**Finding the biaxial strain in the (0001) plane that gives WMoN2 (P-6m2) the wanted mean nearest-neighbour distance**

At which biaxial strain in the (0001) plane does the mean nearest-neighbour distance of WMoN2 (P-6m2) reach 2.149 Å, within 0.001 Å? To answer this, we ran PBEsol calculations in VASP 6.6.1. The available runs cover -2.4, -1.2, 0, +1.2 and +2.4 %, and nothing in between or beyond.

We start at +2.4 %, which gives 2.176 Å. So far the result is too high. We know that stretching a crystal usually moves its atoms apart, so the search moves to +1.2 %. That run gives 2.168 Å. A linear estimate from the last two runs points to about -1.7 %. We use -1.2 %, the closest setting available, and get 2.155 Å. A straight line through the last two runs reaches the target at about -2.3 %. The nearest available setting is -2.4 %, which gives 2.149 Å. This lands within the tolerance around the target of 2.149 Å, so no further runs are needed.